### Which of the crystals that contain sulfur had the wanted minimum direct gap

The goal was to find, among 14 crystals that contain sulfur, a crystal with a minimum direct gap of 1.276 eV, give or take 0.100 eV. Candidates were calculated one by one with HSE06 in VASP. The atomic positions and cells came from an earlier relaxation with PBEsol. The known mean atomic mass of the candidates is shown in the following table.

| candidate | mean atomic mass (u) |
|---|---|
| GeS2 (I-42d) | 45.58 |
| MgZn2Se2S (Cmc2_1) | 57.51 |
| RbNbS3 (Amm2) | 54.91 |
| Pb3TeSeS (I4mm) | 143.37 |
| CoAsS (P2_13) | 55.30 |
| Al2S3 (R-3c) | 30.03 |
| CuSbS2 (Pnma) | 62.36 |
| Mg6TeSe4S (P3m1) | 51.78 |
| Be2Cd3Se4S (I-4m2) | 70.32 |
| HfSn3Se2S6 (C2) | 73.74 |
| ZnBeS2 (R3m) | 34.63 |
| Mg5ZnSeS5 (P2) | 35.51 |
| CdHgS2 (P-4m2) | 94.28 |
| Zn3Cd2SeS4 (R3m) | 62.82 |

This rule held for crystals that contain sulfur in earlier results: those with a higher mean atomic mass mostly had a smaller minimum direct gap. It shaped the order of the search.

The calculation for GeS2, the first candidate, gave 3.788 eV.

With the result too high, the next pick was CdHgS2, whose mean atomic mass was higher at 94.28 u. It gave 1.275 eV.

This crystal met the target, and the search ended there.